Among 11 crystals that contain rhodium, a crystal with an elastic constant C11 of 262 GPa is sought, with a tolerance of 10 GPa. Each candidate is calculated in turn, using r2SCAN in VASP 6.6.1. For each candidate, the formation energy is available from earlier calculations. The table that follows gives these values.

```
candidate      structure  formation energy (eV/atom)
Rh2P        antifluorite                      −0.835
TaRh              P4/mmm                      −0.494
Rh2Sb       antifluorite                      −0.385
Al4Co2RhRu        I4/mmm                      −0.773
VRh3          Cu3Au type                      −0.416
PtRhSi      half-Heusler                      −0.864
RhPb              P6/mmm                      −0.143
Rh3Pb2Te2           R-3m                      −0.242
Rh3Ge2Se2           R-3m                      −0.253
ThRh3         Cu3Au type                      −0.743
Rh3Si2Se2           R-3m                      −0.207
```

For crystals that contain rhodium, earlier results link formation energy and elastic constant C11. Those with a higher formation energy mostly have a lower elastic constant C11. This relation guides the choice. The first candidate, PtRhSi, gives 438 GPa. Since the result is too high, TaRh is chosen next for its higher formation energy of −0.494 eV/atom. It yields 406 GPa. Since the result lies above the target, a crystal with a higher formation energy is taken next: Rh3Si2Se2, at −0.207 eV/atom, which gives 217 GPa. A straight line through the last two results puts the target at a formation energy of about −0.275 eV/atom. Of the crystals left, Rh3Ge2Se2 comes nearest (−0.253 eV/atom) and gives 198 GPa. The result for Rh3Ge2Se2 moved away from the target, against the rule of thumb. The formation energy is therefore not all that counts. Since the result is too low, Rh2Sb is chosen next for its lower formation energy of −0.385 eV/atom. It yields 265 GPa. This crystal is therefore the one that was sought.